### Lattice parameter a of HgPt2Se3 (P-3m1) as a function of share of Pt replaced by Au

For HgPt2Se3 (P-3m1), we look for the share of Pt replaced by Au at which the lattice parameter a equals 7.56 Å within a tolerance of 0.01 Å. The answer is found by running r2SCAN calculations in the unnamed plane-wave code at several settings. Runs can be carried out at 0, 8.33, 12.5 and 25 % and at no other settings.

The search begins at 8.33 %, where the result is 7.47 Å. Being too low, this first value calls for a second run to find the direction. At 0 % the result is 7.43 Å.

According to a linear estimate based on the last two runs, the target is reached at about 27.1 %. The nearest available setting is 25 %, where the result is 7.56 Å. With this the search was complete, since the result is within the tolerance.

Each run mentioned in this section appears in the table below, arranged in the order of execution.

```
share replaced (%)  a (Å)
8.33                 7.47
0                    7.43
25                   7.56
```